# A search of crystals that contain zinc for a specified band gap

Using HSE06 in the unnamed plane-wave code, the band gap is calculated for one candidate after another, in order to find which of 9 crystals that contain zinc reaches 2.728 eV within 0.100 eV. The geometries used here come from a relaxation carried out beforehand with PBE.

The candidates are listed below together with their known mean atomic mass.

| candidate | structure | mean atomic mass (u) |
|---|---|---|
| MgZnSi2P3N | P1 | 32 |
| ZnHgTeS | P-4m2 | 106 |
| ZnCd4Hg3Se8 | Cm | 109 |
| TiZnCO | R3m | 35 |
| HfZnO3 | Cm | 58 |
| Zn2TeSe | P-4m2 | 84 |
| Mg3ZnHg2Te6 | P3m1 | 109 |
| MgZnO2 | P4/mmm | 30 |
| ZnCu2PbS4 | I-4 | 66 |

The choice is guided by earlier results for crystals that contain zinc: where the mean atomic mass is higher, the band gap mostly takes a smaller value.

Starting with TiZnCO, the calculated band gap is 0.906 eV.

To raise the result, the search moves to a lower mean atomic mass: MgZnO2, with 30 u, gives 3.246 eV.

The last two results suggest, by a linear estimate, a mean atomic mass of about 31 u. MgZnSi2P3N is closest among those left, at 32 u. It yields 2.273 eV.

The search therefore ends without a match. On the evidence of the results so far and the rule that guided the search, the wanted crystal should have a mean atomic mass between 30 u and 32 u, yet none of the untried candidates falls within that interval. The closest value obtained was that of MgZnSi2P3N, at 2.273 eV.